## Among crystals that contain indium: a crystal with a target maximum zone-centre phonon frequency without LO shift

The search is among 16 crystals that contain indium. The target is a maximum zone-centre phonon frequency without LO shift of 420 cm⁻¹, within 20 cm⁻¹. Calculations are made singly, with WC in SIESTA 5.4.2. Earlier calculations give the following values of mean nearest-neighbour distance for the candidates.

```
candidate   structure  mean nearest-neighbour distance (Å)
BaInBi       P6_3/mmc                                3.306
InBP2             R3m                                2.136
SrIn3      Cu3Au type                                3.386
In2SbAs           R3m                                2.703
In2AsP            R3m                                2.588
GaIn3            Cmmm                                3.067
YIn2N3          P-3m1                                2.371
AlInSbP         P-4m2                                2.555
In2PN           P-4m2                                2.313
InAu2        P6_3/mmc                                2.783
In4Sb3P         P-4m2                                2.744
In3SbP2         I-4m2                                2.624
GaIn3Sb4         Pmm2                                2.756
GaInP2            R3m                                2.419
InSn        NiAs type                                3.073
Al2InCuO4       P-6m2                                1.944
```

It has been found for crystals that contain indium that, where the mean nearest-neighbour distance is larger, the maximum zone-centre phonon frequency without LO shift is mostly lower. This guides the search. For InSn, taken first, a maximum zone-centre phonon frequency without LO shift of 124 cm⁻¹ is found. Too low a value is found. Next comes AlInSbP, whose mean nearest-neighbour distance is smaller, at 2.555 Å. The result is 376 cm⁻¹. The last two results are joined by a straight line. It meets the target near a mean nearest-neighbour distance of 2.465 Å. So GaInP2 is taken, at 2.419 Å, and gives 352 cm⁻¹. For GaInP2, the value moved the wrong way. The mean nearest-neighbour distance is therefore not the only factor. The search goes on. Since the result lies below the target, we turn to a crystal with a smaller mean nearest-neighbour distance, namely In2PN at 2.313 Å. It gives 426 cm⁻¹. This crystal is accordingly the one looked for, and no further crystals are examined.